Sought: a crystal, out of 12 crystals that contain selenium, whose shear modulus is within 0.4 GPa of 28.5 GPa. Method: PET-MAD-S 1.6+D3(BJ). Program: UPET. One candidate per run.

The candidates and their volume per atom, taken from earlier calculations:

```
candidate	volume per atom (Å³)
Bi2Sb4Te3Se6 (C2/m)	29.400
Be2Cd2SeS3 (Pmm2)	19.728
Sn4Se3S5 (P3m1)	24.088
Hf4SeS7 (P3m1)	22.700
Ga2In2Se3S (P3m1)	25.948
Bi2Sb2Se3S3 (Cm)	26.358
MgZn4SeS4 (R3m)	20.446
BiSb3Te5Se (Cm)	32.488
ZnIn4CdSe8 (C2)	27.654
Mo4Te2Se3S3 (Pm)	20.689
Ga7InTe3Se5 (P3m1)	27.188
Zn2GeSe2S2 (Fmm2)	22.358
```

The selection uses a trend seen in earlier results for crystals that contain selenium: a larger volume per atom mostly comes with a lower shear modulus.

1. The search begins with Ga2In2Se3S, for which the calculated shear modulus is 18.6 GPa.
2. This is too low, so a crystal with a smaller volume per atom is next: Be2Cd2SeS3, with a volume per atom of 19.728 Å³. It gives 28.4 GPa.

This is within the tolerance of the target, so this crystal is the one sought.